The aim is to find, among 8 crystals of space group P6_3/mmc, a crystal whose minimum direct gap is 4.0 eV within 0.1 eV. Each candidate is calculated in turn with r2SCAN in the unnamed code. For each candidate, the formation energy has been calculated before. These values are summarised in the table that follows.

| candidate | formation energy (eV/atom) |
|---|---|
| YN | -1.8733 |
| ScAl3C3 | -0.5473 |
| ScIn3C3 | 0.3887 |
| ScGa3C3 | -0.0594 |
| LuIn3C3 | 0.3476 |
| CaF2 | -4.0542 |
| Na2CO3 | -1.8684 |
| LaN | -1.4849 |

Earlier results for crystals of space group P6_3/mmc show that those with a higher formation energy mostly have a smaller minimum direct gap. This guides the choice among the candidates.

Starting with CaF2, the result is 6.9 eV. Too high a result calls for a higher formation energy. The candidate Na2CO3, at -1.8684 eV/atom, gives 4.0 eV. The crystal therefore meets the target. No further candidates were examined.